The aim is to find the biaxial strain in the (100) plane at which RbBSe3 (P2_1/c) has a mean nearest-neighbour distance of 2.3388 Å, within 0.0005 Å. Each run is a PBEsol calculation in GPAW. Runs can only be done at -0.8, 0, +0.8 and +1.6 %.

The search starts at 0 %. The result is 2.3354 Å. The current result is too low, and stretching a crystal usually moves its atoms apart. The search therefore continues with +0.8 %, which gives 2.3386 Å. This is within the tolerance. The search is complete.